**A target electron affinity among films with (100) faces that contain sulfur**

Using Quantum ESPRESSO with PBEsol, electron affinity is calculated candidate by candidate to find which of 11 films with (100) faces that contain sulfur reaches 5.43 eV within 0.08 eV. As a starting point, the table below gives the band gap of each candidate from earlier calculations.

| candidate | crystal structure | film | band gap (eV) |
|---|---|---|---|
| Pb2SeS(100) | P4/nmm | 6.4 Å | 0.528 |
| MgZn3S4(100) | Pmn2_1 | 5.7 Å | 2.872 |
| AlPS4(100) | I-4 | 11.1 Å | 1.880 |
| CdPbS2(100) | Pmn2_1 | 7.7 Å | 1.584 |
| Pb4TeSeS2(100) | C2/m | 14.0 Å | 1.079 |
| LiZnPS4(100) | I-4 | 14.3 Å | 2.510 |
| VBS4(100) | I-4 | 5.0 Å | 0.446 |
| Zr3S2O4(100) | – | 8 Å, S at the surface | 1.328 |
| Hg3SeS2(100) | I-4m2 | 8.4 Å | 0.586 |
| Cs2S3(100) | Cmc2_1 | 7.6 Å | 1.719 |
| Zn3SeS2(100) | Imm2 | 9.6 Å | 2.173 |

Among films with (100) faces that contain sulfur, a larger band gap has mostly gone with a smaller electron affinity in earlier results. The choice of candidates follows this trend.

The first candidate, Pb2SeS(100), gives an electron affinity of 3.99 eV.

A smaller band gap is needed, and VBS4(100) (0.446 eV) is calculated next, returning 5.43 eV.

The result matches the target of 5.43 eV, so this crystal is the one sought.